Using MACE-MPA-0+D3(BJ) in MACE, we search for the pressure at which Mg3ZnCd4Te8 (I-4m2) has a mean nearest-neighbour distance of 2.732 Å, to within 0.002 Å. Calculations are available only at 0, 0.5, 1 and 1.5 GPa.

We begin at 0 GPa, which gives 2.759 Å. The value so far is too high. Since pressure usually brings the atoms closer together, the next run used 0.5 GPa, which gave 2.748 Å. A straight line through the two most recent points meets the target near 1.23 GPa. The run at 1 GPa, the nearest possible setting, yields 2.738 Å. A straight line through the last two runs reaches the target at about 1.30 GPa. The nearest available setting, 1.5 GPa, gives 2.728 Å. Between 1 GPa and 1.5 GPa, two adjacent settings, the result passes through 2.732 Å without either run falling within the tolerance. The search thus ends without a match. The nearest result, 2.728 Å, belongs to 1.5 GPa, and interpolation places the target at about 1.30 GPa.